Matching a required maximum zone-centre phonon frequency without LO shift of CsBr (rock salt) through the biaxial strain in the (001) plane

I wanted to know at which biaxial strain in the (001) plane the maximum zone-centre phonon frequency without LO shift of CsBr (rock salt) would come to 81.4 cm⁻¹, within 1.0 cm⁻¹. This was worked out with PBE calculations in GPAW. The only settings at which runs could be carried out were -4.5, -3, -1.5 and 0 %.

The first run, at 0 %, gave 63.9 cm⁻¹.

With the first result too low at the outermost setting, only one direction was left to search. I then ran −1.5 %, and it gave 72.7 cm⁻¹.

From a straight line through the two most recent runs, the target lay at about −3.0 %. The next run was made at −3 %, the nearest available setting, and gave 81.8 cm⁻¹.

The result was within the tolerance, and the search ended here after three runs.